**Finding the pressure that gives Sr2TaBiO6 (Pmm2) a chosen band gap**

Our task is to find the pressure for which the band gap of Sr2TaBiO6 (Pmm2) comes to 1.51 eV, allowing a deviation of 0.02 eV. The calculations are done with PBEsol in VASP 6.6.1. Only a fixed set of settings is available for the runs, namely 0, 2, 4, 6 and 8 GPa.

To start, we try 0 GPa, which gives 1.76 eV. We started at the edge of the range of settings. That result was too high, which left only the settings on one side as candidates. Of these, 4 GPa came next, with a result of 1.61 eV. The last two runs define a straight line, and it meets the target at about 6.7 GPa. Since 6 GPa is the nearest setting we can use, we run there and find 1.50 eV. That is close enough to the target of 1.51 eV, and no further runs were needed. In total the search took three runs.